Finding the biaxial strain in the (10-10) plane that gives AlGa2InO6 (P-3m1) a chosen strain normal to the plane

In this example we want to find the biaxial strain in the (10-10) plane at which the strain normal to the plane of AlGa2InO6 (P-3m1) comes to 0.711 %, within 0.200 %. We answer this with calculations using PBE in Quantum ESPRESSO 7.5. Only -1.5, -0.75, +0.75 and +1.5 % are available as settings for the runs, and any answer must be chosen from among them.

A first run at −1.5 % gives us 1.676 %. With a value that is too high, we can use what physics tells us to pick the next setting. In this case a crystal that is stretched in a plane usually gets thinner across it, which points toward +0.75 %, and that setting gives −0.784 %. Using a straight line through the last two points, we estimate that the target lies at about −0.62 %. The run at −0.75 %, the nearest available setting, yields 0.822 %. The result lies within the tolerance, which means the search is finished. Reaching 0.711 % took three runs.